At which biaxial strain in the (0001) plane does the strain normal to the plane of WMoSe4 (P-6m2) reach −0.914 %, within 0.090 %? Calculations with rev-vdW-DF2 in VASP 6.6.1 are used to find out. Calculations are available only at -2, -1, +1 and +2 %.

At +1 %, the starting point, the result is −0.481 %.

The value so far is too high. Since a crystal that is stretched in a plane usually gets thinner across it, the next setting is +2 %. It gives −0.929 %. The search ends here, after two runs. The result is within the tolerance.